Using PET-MAD-S 1.6 in UPET, the mean nearest-neighbour distance of Sc2AlBiO6 (R3) is calculated at several values of the biaxial strain in the (0001) plane until it comes to 2.0258 Å, within 0.0020 Å. Only the following settings can be run: -2, -1, 0, +1 and +2 %.

Run 1 is at 0 %. It gives 2.0071 Å. The value so far is too low. Since stretching a crystal usually moves its atoms apart, the next setting should lie on the side that corrects this, so the next run uses +2 %. It gives 2.0250 Å. With this, the target 2.0258 Å is met within the tolerance. The search is complete.